# A crystal with a wanted shear modulus among crystals that contain zinc

Problem: which of 15 crystals that contain zinc has a shear modulus of 36.44 GPa, within 1.00 GPa? The shear modulus is calculated for one candidate at a time with PBEsol in VASP 6.6.1. Before starting, we collect the volume per atom of each candidate from earlier calculations in a table.

<table>
<tr><th>candidate</th><th>structure</th><th>volume per atom (Å³)</th></tr>
<tr><td>Zn2BeSe2S</td><td>Imm2</td><td>19.45</td></tr>
<tr><td>Mg5Zn2O7</td><td>R-3m</td><td>9.45</td></tr>
<tr><td>ZnSnAsP</td><td>P3m1</td><td>23.62</td></tr>
<tr><td>ZnCd3Te2Se2</td><td>Cmm2</td><td>29.52</td></tr>
<tr><td>Mg2Zn2Te3S</td><td>Cm</td><td>27.84</td></tr>
<tr><td>Zn2CdSb2</td><td>P-3m1</td><td>23.37</td></tr>
<tr><td>Zn3TeSe2</td><td>P-3m1</td><td>19.75</td></tr>
<tr><td>CaZn3O4</td><td>Amm2</td><td>13.61</td></tr>
<tr><td>MgZn2S3</td><td>P3m1</td><td>20.28</td></tr>
<tr><td>Mg2ZnHgS4</td><td>I-42m</td><td>22.28</td></tr>
<tr><td>ZnBe2CdTe4</td><td>Cm</td><td>26.20</td></tr>
<tr><td>ZnTe</td><td>NiAs type</td><td>22.89</td></tr>
<tr><td>ZnNi2Pb</td><td>Heusler</td><td>14.16</td></tr>
<tr><td>SrCa3Zn2N4</td><td>Amm2</td><td>16.51</td></tr>
<tr><td>Zn3Br4F2</td><td>I4/mmm</td><td>23.98</td></tr>
</table>

Among crystals that contain zinc, earlier results show that the shear modulus is mostly lower where the volume per atom is larger. This rule guides the search.

For Mg2Zn2Te3S, the first candidate, the result is 17.71 GPa.

Too low, then. Next is ZnTe, whose volume per atom of 22.89 Å³ is smaller, and it yields 12.56 GPa.

Here the rule of thumb fails: ZnTe lies further from the target, so more than volume per atom matters. The search proceeds. As the value falls short of the target, the next candidate should have a smaller volume per atom. This is SrCa3Zn2N4, at 16.51 Å³, which gives 43.58 GPa.

By a straight line through the two latest results, the target lies near a volume per atom of 17.98 Å³. Trying Zn2BeSe2S (19.45 Å³) gives 36.07 GPa.

The search ends with Zn2BeSe2S at 36.07 GPa, after four runs.